I search for the biaxial strain in the (001) plane that gives Cs2GeCl6 (Fm-3m) a minimum direct gap of 2.46 eV, within 0.01 eV. The runs use rSCAN in GPAW 26.7.0. For the structures, I rely on relaxations done with PBEsol before the present calculations. The available runs cover -2.25, -1.5, -0.75 and 0 %, with nothing in between.

My first run is at 0 %. It gives 2.55 eV.

The first run was made at an extreme of the available settings, and the value obtained was too high. Only the settings on one side therefore remain, and -1.5 % is taken next. It gives 2.46 eV.

This meets the target 2.46 eV within the tolerance, so no further runs are needed.